# Searching among crystals of space group P4/mmm that contain copper for a crystal with a chosen elastic constant C13

Which of 10 crystals of space group P4/mmm that contain copper has an elastic constant C13 of 109.2 GPa, to within 2.0 GPa? The elastic constant C13 is calculated for one candidate after another with EAM in LAMMPS 22 Jul 2025.

From earlier calculations, mean nearest-neighbour distance is already known for each candidate:

| candidate | mean nearest-neighbour distance (Å) |
|---|---|
| Fe2NiCu | 2.52 |
| CoNi6Cu | 2.49 |
| Co7Cu | 2.50 |
| Co3NiCu4 | 2.52 |
| TaAl6Cu | 2.80 |
| TaAl5CuW | 2.72 |
| Ti4NiCu5 | 2.62 |
| Ta2Al5Cu | 2.67 |
| ZrTiCu2 | 2.69 |
| CoCu6Ag | 2.56 |

Guiding the choice is a rule from earlier results for crystals of space group P4/mmm that contain copper: as mean nearest-neighbour distance rises, elastic constant C13 mostly falls.

1. The first candidate is ZrTiCu2, with an elastic constant C13 of 105.3 GPa.
2. Too low. Next is Ta2Al5Cu, whose mean nearest-neighbour distance of 2.67 Å is smaller, with a result of 96.1 GPa.
3. Against the rule of thumb, Ta2Al5Cu lands further from the target, which shows that mean nearest-neighbour distance alone does not decide. The search continues. Since the result is too low, Ti4NiCu5 is chosen next for its smaller mean nearest-neighbour distance of 2.62 Å, and it gives 107.9 GPa.

That matches 109.2 GPa closely enough, so the search stops after three runs.